The biaxial strain in the (001) plane at which the density of KTaO3 (cubic perovskite) attains 6.94 g/cm³, within 0.01 g/cm³, was located by means of PBEsol calculations in Quantum ESPRESSO. Runs are available at -0.75, 0, +0.75 and +1.5 % and at no other settings.

At +1.5 %, the initial run gave a value of 6.85 g/cm³. The next setting, +0.75 %, was selected on physical grounds: the value so far was too low, and stretching a crystal usually lowers its density. This run gave 6.94 g/cm³. The result is within the tolerance, and no further runs were needed. In total the search took two runs.